The task is to find the strain along [001] under uniaxial stress at which TiRh (P4/mmm) has a volume per atom of 14.71 Å³, to within 0.01 Å³. Calculations with r2SCAN, run in VASP 6.6.1, are used for this. For this question, the available settings are -3, -1.5, 0, +1.5 and +3 % only.

The search starts at +1.5 %. The result there is 14.82 Å³. Result so far: too high. Physical basis for the next step: stretching a crystal usually gives it more volume. Next setting: 0 %, giving 14.76 Å³.

The last two results, joined by a straight line, meet the target at about -1.2 %. At -1.5 %, the available setting closest to this, the result is 14.74 Å³. A linear estimate gives about -3.8 %. The next run uses the nearest available setting, -3 %, and yields 14.71 Å³. This agrees with the target of 14.71 Å³ to within the tolerance, which ends the search after four runs.